For W2Se3S (single layer), we look for the biaxial strain in its plane that brings the minimum optical phonon frequency to 95.19 cm⁻¹, within 0.50 cm⁻¹. Each setting is calculated with GFN1-xTB, using tblite. The available settings are -2, -1, 0, +1 and +2 %. Runs at other values are not possible.

We start at -1 % and obtain 92.77 cm⁻¹. Too low. One run alone does not tell which way to move, so a second run follows at 0 %, giving 90.17 cm⁻¹. A straight line through the last two runs reaches the target at about -1.9 %. The nearest available setting is -2 %, which gives 95.49 cm⁻¹. Since this lies within the tolerance, the setting is accepted and the search ends.